The question was which of 17 cadmium-doped crystals came to a substitution energy of 2.08 eV, within 0.20 eV. Candidates were calculated one after the other with PBE in VASP 6.6.1. Known from previous calculations, the distance to the site's neighbours of the candidates was as follows.

```
candidate    crystal structure                                                               defect  mean distance to neighbours (Å)
GaInSbP                    R3m                                           Cd-doped, cell of 28 atoms                            2.721
AlCuSn2O6                   R3                                           Cd-doped, cell of 40 atoms                            2.277
AlIn5P6                     Pm                                           Cd-doped, cell of 24 atoms                            2.560
Ta2Ag2Te3S3               Amm2                                           Cd-doped, cell of 30 atoms                            2.671
ScGaCu2O4                P-3m1                                           Cd-doped, cell of 32 atoms                            2.260
Al2GaN3                   P3m1                                           Cd-doped, cell of 48 atoms                            2.163
InAlN2                  Pmc2_1  Cd-doped, +0.8% biaxial strain in the (001) plane, cell of 32 atoms                            2.268
CaPd2              cubic Laves                                           Cd-doped, cell of 24 atoms                            2.746
Al5Ga2InN8               P-42m                                           Cd-doped, cell of 32 atoms                            2.183
Ag2BrCl                   Imma                                           Cd-doped, cell of 32 atoms                            2.753
Sc2GaN3                  P-3m1                                           Cd-doped, cell of 24 atoms                            2.320
Ga2InBP4                  P3m1                                           Cd-doped, cell of 32 atoms                            2.492
ZrAl3                   I4/mmm                                           Cd-doped, cell of 32 atoms                            2.960
La2Mg17               P6_3/mmc                                           Cd-doped, cell of 38 atoms                            3.228
AlFeBi2O6                   R3                                           Cd-doped, cell of 30 atoms                            2.394
AlGaSbAs                    Cm                                           Cd-doped, cell of 32 atoms                            2.717
GaTe                 NiAs type                                           Cd-doped, cell of 36 atoms                            3.032
```

The next candidate was chosen using earlier results for cadmium-doped crystals, in which a larger distance to the site's neighbours mostly came with a lower substitution energy.

A first calculation on Cd-doped CaPd2 gave a substitution energy of 0.28 eV. Since the value was too low, the next candidate needed a smaller distance to the site's neighbours. Cd-doped Ga2InBP4, at 2.492 Å, was run and gave 0.44 eV. To bring the value up toward the target, a smaller distance to the site's neighbours was tried: Cd-doped InAlN2, at 2.268 Å, which gave 2.17 eV. Its result lay within the tolerance, so this was the crystal looked for. The search ended after three runs.